The search covers 11 crystals of space group I-4. Sought: a volume per atom of 12.6 Å³ within 0.8 Å³, calculated with MACE-MPA-0 in MACE, one candidate per run. Candidates with their known mean atomic mass:

| candidate | mean atomic mass (u) |
|---|---|
| BeSO4 | 17.51 |
| BeTeO4 | 33.43 |
| AlBiO4 | 49.99 |
| SrZrOsPbO6 | 67.23 |
| GaCuBSe4 | 65.71 |
| Ga2HgTe4 | 121.49 |
| AlAgSiS4 | 41.60 |
| BAsO4 | 24.95 |
| KIn2AgSe4 | 86.56 |
| HfGe2SnO8 | 47.54 |
| ScZn2PN4 | 32.84 |

Guide for the search: in crystals of space group I-4, earlier results pair a higher mean atomic mass mostly with a larger volume per atom.

For KIn2AgSe4, calculated first, the result is 32.0 Å³. Since the value is above the target, BAsO4 follows, with its lower mean atomic mass of 24.95 u. It gives 12.3 Å³. The target was 12.6 Å³, and this crystal meets it. Search stopped after two runs.